At which strain along [1-100] under uniaxial stress does the density of HfS2 (CdI2 type) reach 6.163 g/cm³, within 0.008 g/cm³? We answer this with calculations using PBE+D3(BJ) in VASP 6.6.1. The available settings are -2, -1, 0, +1 and +2 %. Values between them cannot be run.

We start at 0 %. The result is 6.242 g/cm³. At this point the result is too high. It is known that stretching a crystal usually lowers its density. Applying this, the next setting is +2 %, and the run gives 6.161 g/cm³. This is within the tolerance, so the search ends. If we interpolate between the runs, the setting for exactly 6.163 g/cm³ is about +1.95 %.